Tuning the density of Al4AsP3 (R3m) by share of As replaced by Sb

The question addressed is which share of As replaced by Sb gives Al4AsP3 (R3m) a density of 2.67 g/cm³ to within 0.01 g/cm³. The answer comes from a series of SevenNet-0 calculations in SevenNet. Runs are possible only at the following settings: 0, 33.3, 66.7 and 100 %.

At 100 %, the starting point, the result is 2.96 g/cm³. With the starting setting at the edge of what is available and its result above the target, the search can only proceed in one direction. It moves to 33.3 %, where the calculation returns 2.78 g/cm³.

The last step moved the value in the right direction but not far enough, so the next run goes further, to 0 %, and gives 2.67 g/cm³. The value is close enough to the target, and the workflow ends the search at this point.

The table below lists every run described above, in the order in which it was made.

| share replaced (%) | density (g/cm³) |
|---|---|
| 100 | 2.96 |
| 33.3 | 2.78 |
| 0 | 2.67 |